# Tuning the pressure of ZrSe2 (CdI2 type) by uniaxial strain along x

The question for this entry: at which uniaxial strain along x does the pressure of ZrSe2 (CdI2 type) reach 3.2 GPa, within 0.3 GPa? We answer it with PBEsol calculations in the unnamed code. Runs are possible only at -5.22, -0.77, +3.5 and +5.77 %.

We start at +5.77 % and get -2.7 GPa. The current result is too low. It helps to recall that stretching a crystal lowers the pressure in it. Following that, we moved to +3.5 %, with a result of -1.7 GPa. The linear estimate from the two latest results is about -7.6 %. At -5.22 %, the nearest available setting, the result is 3.0 GPa. That meets the target of 3.2 GPa within the tolerance, so no further runs are needed.